We have 13 films that contain selenium and want one whose ionisation energy is 5.368 eV, give or take 0.050 eV. The ionisation energy is calculated with Quantum ESPRESSO at the PBEsol level, one crystal at a time.

The table below lists the band gap of each candidate, taken from earlier calculations.

| candidate | crystal structure | film | band gap (eV) |
|---|---|---|---|
| Zn5SeS4(010) | Cm | 7.7 Å | 2.3 |
| MgSe(110) | zinc blende | 12.6 Å | 2.7 |
| Cd3Te2Se(100) | I-4m2 | 4.5 Å | 1.8 |
| GeSnTeSe(11-20) | R3m | 4.2 Å | 0.8 |
| Pb5Se4S(110) | I4/mmm | 12.1 Å | 0.8 |
| CdPbSe2(11-20) | R-3m | 6.2 Å | 0.2 |
| Zn2TeSe(11-20) | R3m | 6.2 Å | 1.6 |
| ZnCd3Se3S(010) | Cm | 6.2 Å | 1.9 |
| BiSeCl(001) | Pnma | 15.0 Å | 1.6 |
| ZnSe2(110) | Pa-3 | 6.6 Å | 0.8 |
| Bi2SeO2(101) | I4/mmm | 7.4 Å | 1.7 |
| Sb4Te5Se(010) | C2/m | 4.2 Å | 1.1 |
| Pb5TeSe4(100) | C2/m | 12.6 Å | 0.6 |

We can use earlier results for films that contain selenium here: those with a larger band gap mostly have a higher ionisation energy, so this guides the choice.

The search starts with ZnCd3Se3S(010), for which we obtain 5.873 eV. Too high. Following the rule of thumb, we move to a smaller band gap and try Sb4Te5Se(010) (1.1 eV), which gives 4.834 eV. The result is below the target, so the next candidate should have a larger band gap. We choose Bi2SeO2(101), with 1.7 eV, and get 4.769 eV. This time the rule of thumb fails: Bi2SeO2(101) is further from the target than before. So band gap is not all that counts, and we keep going. We are below the target, so we go to Cd3Te2Se(100), whose band gap is larger at 1.8 eV. This gives 5.382 eV. The result is near enough to 5.368 eV, and this crystal is the one we wanted.